At what strain along [11-20] under uniaxial stress does the volume per atom of CdSnP2 (P3m1) reach 25.280 Å³, within 0.005 Å³? Calculations with PBEsol in GPAW were used to find out. Calculations are available only at the following settings: 0, +0.5, +1 and +1.5 %.

The search begins at +1.5 %, which gives 25.309 Å³.

The value so far is too high. Since stretching a crystal usually gives it more volume, the next setting to try is +1 %, which gives 25.281 Å³. That meets the target within the tolerance, which ends the search after two runs.